## Target longitudinal speed of sound in crystals of two elements

The target is a longitudinal speed of sound of 5.15 km/s, within 0.10 km/s. The candidates are 13 crystals of two elements. They are calculated one after the other with PET-OMAD-S in UPET 0.3.1.

For each candidate, the volume per atom is known from earlier calculations. The table shows these values.

```
candidate  structure  volume per atom (Å³)
NiSe2           Pa-3                16.508
Ba2Sb         I4/mmm                41.226
NiS        rock salt                12.554
Mo3Si          Pm-3n                14.348
TaPd5           C2/m                14.799
CsF        rock salt                26.275
Si3Sn           P3m1                23.247
W2Mo          I4/mmm                15.577
TlBr       rock salt                35.234
ScZn2         I4/mmm                16.455
HfAl3         I4/mmm                16.945
PtGe2       fluorite                17.974
Mg2Ge           Pnma                19.817
```

Earlier work on crystals of two elements links volume per atom to longitudinal speed of sound. A larger volume per atom mostly comes with a lower longitudinal speed of sound. The choice of candidates follows this. The first candidate is Ba2Sb. Its longitudinal speed of sound comes out at 2.87 km/s. The result is below the target, so we pick a crystal with a smaller volume per atom. This is CsF, with 26.275 Å³. It yields 2.91 km/s. This is too low. The next candidate should have a smaller volume per atom. NiS, at 12.554 Å³, gives 5.99 km/s. Drawing a straight line through the last two points gives a volume per atom near 16.296 Å³. ScZn2, at 16.455 Å³, is the nearest remaining choice. It yields 4.81 km/s. The last two results, joined by a straight line, suggest a volume per atom of about 15.331 Å³. Next is W2Mo, whose volume per atom of 15.577 Å³ comes nearest. It gives 5.13 km/s. This crystal meets the target. No further candidates are needed.